The question is at which share of P replaced by As the density of PdPBr (P2_12_12_1) reaches 6.3 g/cm³, within 0.1 g/cm³. We answer it with PBE calculations in VASP. Keep in mind that the calculations are available at 0, 25, 50, 75 and 100 % and at no other settings.

We start at 25 %. This gives 5.7 g/cm³. The value is below the target. With only one point we cannot tell the direction, so we try 75 %, which gives 5.9 g/cm³.

Right direction, not far enough. At 100 %, further along, we get 6.3 g/cm³. That meets the target: at 100 % the value is 6.3 g/cm³.